# Dependence of the mean nearest-neighbour distance of Te (P3_121) on the biaxial strain in the (0001) plane and choice of a working point

At which biaxial strain in the (0001) plane does the mean nearest-neighbour distance of Te (P3_121) reach 2.9147 Å, within 0.0008 Å? This is answered by calculations with PBE+D3(BJ) in Quantum ESPRESSO 7.5. The possible settings for a run are limited to -2, -1, 0, +1 and +2 %, so the answer has to be found among these values.

The first run, at -1 %, gives 2.9274 Å. The result exceeds the target. With only one run the direction is unclear, so -2 % is tried as a second point and gives 2.9307 Å. From the last two results a linear estimate of +2.8 % follows. The nearest available setting to this is +2 %, which gives 2.9146 Å. This value satisfies the tolerance, so the protocol stops at this point.